## Finding the biaxial strain in the (001) plane that gives GaP (zinc blende) the wanted density

The question is simple to state: what biaxial strain in the (001) plane gives GaP (zinc blende) a density of 3.95 g/cm³, to within 0.01 g/cm³? Calculations with PBE in CP2K provide the answer. I can only run the calculation at the following settings: -0.8, 0, +0.8 and +1.6 %.

The first run, at −0.8 %, gives 4.03 g/cm³. My result is too high at this point. Since stretching a crystal usually lowers its density, the next setting should be 0 %. It gives 3.99 g/cm³. A straight line through the last two runs reaches the target at about +0.80 %. The nearest setting available is +0.8 %, which gives 3.95 g/cm³. This result, 3.95 g/cm³ at +0.8 %, is within the tolerance, so the search ends after three runs.